# Finding a crystal with a chosen elastic constant C11 among crystals that contain vanadium

Out of 8 crystals that contain vanadium, we look for one with an elastic constant C11 of 274.6 GPa, within 7.0 GPa, and compute the elastic constant C11 one candidate at a time with PET-MAD-S 1.6 in UPET. Earlier calculations tell us the volume per atom of all the candidates. Let us write them down.

| candidate | volume per atom (Å³) |
|---|---|
| VW2N3 (R32) | 9.662 |
| Ba2VInO6 (P4/mmm) | 13.599 |
| V2N (I4_1/amd) | 10.529 |
| Zr2VN3 (P-6m2) | 11.106 |
| Ta5VN6 (P-6) | 11.126 |
| La2VMoN4 (P-6m2) | 12.468 |
| NbVC2 (P4/mmm) | 10.304 |
| VAlSn2O8 (I-4) | 10.279 |

Among crystals that contain vanadium, a larger volume per atom mostly goes with a lower elastic constant C11, judging by earlier results. That guides our choice here.

The first candidate is Zr2VN3, which gives 435.5 GPa. The result is above the target, so we go for a larger volume per atom. With Ba2VInO6, at 13.599 Å³, we get 274.5 GPa. So this is the crystal we are looking for, and we stop after two runs.